### Target reflectance at 589 nm in crystals of three elements

Target: a reflectance at 589 nm of 55 %, within 2 %. Candidates: 11 crystals of three elements. Method: PBEsol in VASP 6.6.1, one candidate at a time. Earlier calculations give the band gap of every candidate. The values are listed below.

| candidate | band gap (eV) |
|---|---|
| GeSiO3 (cubic perovskite) | 2.4 |
| CdHgS2 (P4/mmm) | 0.0 |
| ZnSiO3 (R3c) | 3.7 |
| Nb2Ni5Pd5 (Pmmm) | 0.0 |
| In12FeOs3 (Amm2) | 0.2 |
| Al6As5N (P31m) | 0.7 |
| TiAlNi6 (Pmm2) | 0.0 |
| SiGe6O8 (F-43m) | 2.3 |
| ZnCN2 (R-3m) | 2.0 |
| CaWO4 (I4_1/a) | 4.0 |
| VCuO3 (R-3) | 0.6 |

Earlier results for crystals of three elements show that those with a larger band gap mostly have a lower reflectance at 589 nm. This guides the choice.

1. First candidate: Nb2Ni5Pd5. Result: 64 %.
2. Too high. We pick a candidate with a larger band gap, VCuO3 (0.6 eV). The result is 56 %.

This crystal meets the target of 55 %. The search ends here.